Among 11 crystals of three elements, the search is for one with a longitudinal speed of sound of 8.09 km/s within 0.20 km/s, using PET-MAD-S 1.6+D3(BJ) calculations in UPET 0.3.1, one candidate at a time. The table below lists the volume per atom for each candidate, taken from earlier calculations.

```
candidate  structure  volume per atom (Å³)
In3AsP2         Imm2                  26.2
YSc5N6          C2/m                  11.7
AgSbO3         Fd-3m                  13.5
Sc5In2N7        C2/m                  11.5
GaAsS4           I-4                  23.4
YIn2N3         P-3m1                  13.0
In5As3P2        Imm2                  26.9
NbGaF8          Cmmm                  12.3
YSc2F9         P-3m1                  17.6
Zr3Si3N8         P-6                  13.3
MgSn2Br6       P-31m                  31.0
```

For crystals of three elements, earlier results point to a link: a larger volume per atom usually comes with a lower longitudinal speed of sound. The search uses this as a guide.

For YSc2F9, the first candidate, the longitudinal speed of sound comes out as 7.10 km/s. With the result too low, Zr3Si3N8 is chosen for its smaller volume per atom of 13.3 Å³. It yields 6.24 km/s. With Zr3Si3N8, the result moves away from the target, so the volume per atom cannot be all that matters. The search proceeds. With the result too low, Sc5In2N7 is chosen for its smaller volume per atom of 11.5 Å³. It yields 8.19 km/s. Thus the crystal being looked for is found after three runs.